Which thickness of a hydrogen-capped film with (111) faces gives Ge (diamond) an electron affinity of 3.625 eV, within 0.006 eV? Runs with PBE in CP2K 2026.2 settle it. The search is limited to 6.7, 10, 13.3 and 16.6 Å, as runs at other settings are not possible.

The first run, at 16.6 Å, gives 3.750 eV. Starting at the extreme setting left a value that is too high. Every remaining setting lies on one side. The next run uses 10 Å and gives 3.711 eV. The last step went the right way but not far enough. At 6.7 Å, further on, the result is 3.628 eV. That result is close enough to 3.625 eV. The search stops after three runs.

Below are the runs in sequence, as described above.

| thickness (Å) | electron affinity (eV) |
|---|---|
| 16.6 | 3.750 |
| 10 | 3.711 |
| 6.7 | 3.628 |